Using revPBE in SIESTA, we will calculate the minimum direct gap of 13 crystals that contain silicon one by one until we find one at 6.25 eV, allowing a deviation of 0.10 eV.

Before starting, here is the mean atomic mass of each candidate, which is already known.

```
candidate         structure  mean atomic mass (u)
SnSiO4                 Cmmm                  35.1
Si2Ge                 P-3m1                  42.9
SiO2                  I-42d                  20.0
Zr2SiPbO8             I-4m2                  45.5
ZrSiO4                 Cmmm                  30.6
SnSiO4                  I-4                  35.1
Si3N4                 I-43d                  20.0
Si2SnO6                C222                  30.1
Si3GeO8                P2/m                  23.7
GeSiO3     cubic perovskite                  29.7
HfSiC2               P6_3mc                  57.6
TiPtSi         half-Heusler                  90.3
Si5GeN8                 I-4                  23.2
```

What do earlier results for crystals that contain silicon tell us? Mostly, a higher mean atomic mass goes together with a smaller minimum direct gap, and we will let this guide the choice.

First on the list is SnSiO4 (Cmmm), which gives a minimum direct gap of 1.24 eV.

Because the result is too low, we choose SiO2, whose mean atomic mass of 20.0 u is lower. Its result is 6.21 eV.

Here we have found the crystal we wanted, after two runs.